For 12 crystals of three elements, PET-OMAD-S calculations in UPET 0.3.1 determine the density one crystal at a time until one matches 5.343 g/cm³ within 0.100 g/cm³. We already know the mean atomic mass of every candidate, as the following table shows.

```
candidate,mean atomic mass (u)
Ge4SnPb (I-4m2),102.7
La2AlSi (Amm2),83.2
Be3HgTe4 (P-43m),92.3
AlIn6As7 (I-4m2),88.6
ScInO3 (R3c),41.6
SiSnC (P3m1),52.9
Mg6TeSe5 (R3),55.7
Zn4Te3Se (Amm2),90.4
TeSeO6 (P6/mmm),37.8
HfTaC (R3m),123.8
Na3LiS4 (P-6m2),25.5
Mg3ZnO4 (Pm-3m),25.3
```

For crystals of three elements, earlier results link a higher mean atomic mass to a higher density in most cases, and the choice of the next candidate follows this trend.

1. First, we calculate SiSnC and obtain 4.912 g/cm³.
2. To raise the value, the next candidate is Mg6TeSe5, with a higher mean atomic mass of 55.7 u. It gives 3.395 g/cm³.
3. The result for Mg6TeSe5 moves away from the target, against the rule of thumb, so the mean atomic mass is not all that counts. Since the value is too low, we move to a higher mean atomic mass and calculate La2AlSi (83.2 u), which yields 5.212 g/cm³.
4. A straight line through the last two results puts the target at a mean atomic mass of about 85.2 u. Among the remaining candidates, AlIn6As7 comes nearest (88.6 u), and it gives 5.364 g/cm³.

This is the crystal the search looks for, so the search stops.